Among 10 films that contain cobalt, we looked for one with a density of states near the Fermi level of 0.68 states/eV per atom, within 0.03 states/eV per atom. The density of states near the Fermi level was calculated with PBEsol in Quantum ESPRESSO, candidate by candidate. The mean nearest-neighbour distance of every candidate was already known from earlier calculations. Here they are.

| candidate | crystal structure | film | mean nearest-neighbour distance (Å) |
|---|---|---|---|
| CoPd(11-20) | R-3m | 7.9 Å | 2.477 |
| Co3Si(0001) | P6_3/mmc | 5.9 Å | 2.411 |
| CoPdGe2(100) | Pmn2_1 | 6.8 Å | 2.329 |
| FeCo(100) | Cmmm | 4.2 Å | 2.373 |
| CoNiCu(100) | C2/m | 18.3 Å | 2.420 |
| AlCoNiRu(110) | F-43m | 6.1 Å | 2.434 |
| Ti2Co2NiSi4(11-20) | P3m1 | 5.6 Å | 2.296 |
| FeCo2Ni(110) | P4/mmm | 3.5 Å | 2.340 |
| Sc3CoC4(100) | Immm | 8.5 Å | 1.828 |
| CoSi2(110) | P4/mmm | 3.8 Å | 2.283 |

Among films that contain cobalt, a larger mean nearest-neighbour distance had mostly gone with a higher density of states near the Fermi level in earlier results. We used this to choose. The first candidate was AlCoNiRu(110). Its density of states near the Fermi level came out as 1.54 states/eV per atom. This was too high. We picked Sc3CoC4(100), with a smaller mean nearest-neighbour distance of 1.828 Å. The result was 0.59 states/eV per atom. The value fell short, so we moved to a larger mean nearest-neighbour distance. CoSi2(110), at 2.283 Å, gave 0.64 states/eV per atom. This was too low. We picked Ti2Co2NiSi4(11-20), with a larger mean nearest-neighbour distance of 2.296 Å. The result was 0.69 states/eV per atom. This was the one. It met the target of 0.68 states/eV per atom, and the search ended after four runs.